Search among crystals of space group P3m1 for a target minimum direct gap

Which of 8 crystals of space group P3m1 has a minimum direct gap of 1.104 eV, within 0.020 eV? To answer this, I calculated the minimum direct gap of one candidate after another with SCAN+rVV10 in VASP.

The table below gives the known mean atomic mass for every candidate.

\begin{tabular}{lr}
\hline
candidate & mean atomic mass (u) \\
\hline
AgGaS2 & 60.43 \\
HfZnN2 & 67.97 \\
AlIn3As4 & 83.89 \\
HgSnS2 & 95.86 \\
AlGaInP3 & 50.74 \\
Sn4TeS7 & 68.91 \\
Al2GaInN4 & 36.82 \\
HfCdN2 & 79.73 \\
\hline
\end{tabular}

I picked the next candidate using a trend seen in earlier results for crystals of space group P3m1, where those with a higher mean atomic mass mostly have a smaller minimum direct gap.

The first candidate is AlIn3As4, whose minimum direct gap comes out as 0.395 eV. Since the result falls short of the target, the next candidate has a lower mean atomic mass. I took HfZnN2 (67.97 u) and obtained 2.979 eV. Linearly, the last two results suggest a mean atomic mass of roughly 79.52 u. The nearest remaining candidate, HfCdN2 (79.73 u), gives 1.415 eV. The closest value I obtained was 1.415 eV, for HfCdN2. Taken together with the rule used to guide the search, the results so far place the mean atomic mass of the wanted crystal between 79.73 u and 83.89 u. Because none of the remaining untried candidates lies in that window, the search ends here without a match.